The aim is to find, among 12 films with (10-10) faces, one with an electron affinity of 3.86 eV (tolerance 0.10 eV). Each candidate is calculated in turn with LDA in CP2K 2026.2. Before these calculations, all crystal structures were relaxed with PBEsol.

The table lists the band gap for each candidate, from previous calculations.

| candidate | crystal structure | film | band gap (eV) |
|---|---|---|---|
| Pb3Te2Se(10-10) | P-3m1 | 15.5 Å | 0.48 |
| SnC(10-10) | wurtzite | 6.1 Å, H-capped | 2.54 |
| AlInO3(10-10) | P6_3/mmc | 5.6 Å | 1.43 |
| AlInCu2O4(10-10) | P-3m1 | 8.0 Å | 0.37 |
| In6PN5(10-10) | P31m | 16.4 Å | 0.26 |
| VAlC2(10-10) | P6_3mc | 5.7 Å | 0.39 |
| GaSb(10-10) | wurtzite | 3.7 Å | 1.18 |
| SiC(10-10) | P6_3mc | 5.3 Å, H-capped | 3.20 |
| ZnS(10-10) | P6_3mc | 7.7 Å | 0.84 |
| ScAl2InO6(10-10) | P-3m1 | 11.2 Å | 1.81 |
| GaN(10-10) | – | 8 Å, Ga at the surface | 1.64 |
| Ga2BN3(10-10) | – | 8 Å, B at the surface | 2.15 |

Earlier results for films with (10-10) faces show that those with a larger band gap mostly have a smaller electron affinity. That guides the choice here.

First candidate: Pb3Te2Se(10-10), with an electron affinity of 4.28 eV. Too high. Moving to a larger band gap, I ran ZnS(10-10) (band gap 0.84 eV) and got 4.23 eV. Too high, so next a crystal with a larger band gap: GaSb(10-10) (1.18 eV), which gives 3.90 eV. That is close enough to 3.86 eV to be within the tolerance, so this crystal is the one sought.